# A target longitudinal speed of sound among crystals of two elements

We are looking among 9 crystals of two elements for one with a longitudinal speed of sound of 5.57 km/s, give or take 0.20 km/s. Each candidate is calculated separately with HSE06 in the unnamed code. The table shows the volume per atom of every candidate, taken from earlier calculations.

\begin{tabular}{lrr}
\hline
candidate & structure & volume per atom (Å³) \\
\hline
ScN & zinc blende & 14.38 \\
AuSn & NiAs type & 23.01 \\
ZrSn2 & Cmcm & 22.83 \\
NiB & Cmcm & 7.83 \\
NbO2 & I4\_1/a & 11.62 \\
SiO2 & I-42d & 15.37 \\
MoP2 & Cmc2\_1 & 14.39 \\
Gd2C & R-3m & 23.95 \\
Ta3Ir & Pm-3n & 16.91 \\
\hline
\end{tabular}

Earlier results for crystals of two elements show that those with a larger volume per atom mostly have a lower longitudinal speed of sound. We use this to choose the next candidate. The first candidate is ScN, and its longitudinal speed of sound comes out as 8.03 km/s. Too high. We move to a larger volume per atom and take ZrSn2, with 22.83 Å³, which gives 4.59 km/s. Too low, which points to a smaller volume per atom. Ta3Ir, at 16.91 Å³, gives 5.04 km/s. Below the target, so a smaller volume per atom is next: SiO2 with 15.37 Å³. Result: 5.66 km/s. That is close enough to 5.57 km/s. This crystal is the answer, and the search took four runs.